Calculations with PBEsol in VASP tell us at which strain along [100] under uniaxial stress the density of states near the Fermi level of Al3NiPtMo (Amm2) equals 0.680 states/eV per atom within 0.007 states/eV per atom. Only the settings -2.4, -1.2, 0, +1.2 and +2.4 % are available for a run, and the search stays within them.

We start at -1.2 % and obtain 0.713 states/eV per atom. The value is too high, but one run cannot tell us the direction. So we try 0 % and obtain 0.677 states/eV per atom. The search ends here, since the result matches 0.680 states/eV per atom within the tolerance. If we interpolate between the runs, we expect exactly 0.680 states/eV per atom at about -0.10 %.